**Adjustment of biaxial strain in the (0001) plane to reach a target mean nearest-neighbour distance in GaIn3O6 (R3)**

The question considered here is the biaxial strain in the (0001) plane at which GaIn3O6 (R3) attains a mean nearest-neighbour distance of 2.068 Å, with a tolerance of 0.003 Å. Calculations with PET-OMAD-S, carried out in UPET 0.3.1, are used to answer it. Calculations are available only at -1.2, 0, +1.2 and +2.4 %.

A first calculation at +1.2 % yields 2.061 Å. Stretching a crystal usually moves its atoms apart, as is known. As the value so far is too low, the search continues with +2.4 %, which produces 2.074 Å. Between the neighbouring settings +1.2 % and +2.4 % the result passes through 2.068 Å, but neither setting gives a value within the tolerance. The closest result, 2.074 Å, belongs to +2.4 %. A linear estimate places the target at about +1.8 %.